The question is which biaxial strain in the (001) plane gives ZrRu (CsCl type) a strain normal to the plane of -1.220 %, within 0.200 %. It is answered by calculations with r2SCAN, carried out in the unnamed plane-wave code. Calculations are available only at the following settings: -3, -1.5, +1.5 and +3 %.

The search begins at -1.5 %, which gives 1.056 %.

It is known that a crystal that is stretched in a plane usually gets thinner across it. With the current value too high, the next run therefore uses +1.5 % and returns -0.901 %.

The last step went the right way but not far enough, so the next run is at +3 %. It gives -1.655 %.

Here the search finishes with no setting inside the tolerance. The results for +1.5 % and +3 %, which sit next to each other among the available settings, bracket the target of -1.220 %. The nearest result is that of +1.5 %, -0.901 %, and a linear estimate puts the target at about +2.1 %.